# Locating the pressure at which MgZn2O3 (P-3m1) reaches a target lattice parameter c

This section determines the pressure that gives MgZn2O3 (P-3m1) a lattice parameter c of 7.3456 Å, within 0.0080 Å, from PBE+D4 calculations in the unnamed plane-wave code. The available settings are limited to 0, 3, 6, 9 and 12 GPa.

At 0 GPa, the first calculation yields 7.3820 Å.
So far the result is too high. From physics, pressure usually shortens the lattice parameters. This points to 6 GPa, and the run gives 7.3010 Å.
A linear estimate from the last two runs places the target near 2.7 GPa. We run the closest available setting, 3 GPa, and obtain 7.3400 Å.
This lies within the tolerance of the target, and the search ends here.